Finding the pressure that gives SiSn (wurtzite) a set band gap

Task: find the pressure at which the band gap of SiSn (wurtzite) reaches 1.519 eV within 0.008 eV, using PBE0@PBE calculations in GPAW. The geometries come from an earlier relaxation with PBEsol. Runs can be made at 0, 1, 2 and 4 GPa only.

Start at 0 GPa, which gives 1.361 eV.

Since the first run, at an end setting, already gave a value that is too low, only one side is left. Next: 2 GPa, giving 1.446 eV.

Drawing a straight line through the last two results gives roughly 3.7 GPa. The closest setting, 4 GPa, yields 1.523 eV.

The target of 1.519 eV is met within the tolerance, and the search stops here.